We want to find the pressure at which CuPd2Sn (P4/mmm) has a minimum optical phonon frequency of 83.61 cm⁻¹, give or take 0.80 cm⁻¹. To find it, we run SevenNet-l3i5 calculations in SevenNet 0.13.0. The available settings are limited to 0, 2, 4 and 6 GPa.

Starting at 0 GPa, the result is 72.43 cm⁻¹.

The first run already used a setting at one end of the range, and its result came out too low. That leaves only the settings on one side, so the next run uses 4 GPa, which gives 83.05 cm⁻¹. This lies within the tolerance around the target of 83.61 cm⁻¹, and the search stops after two runs.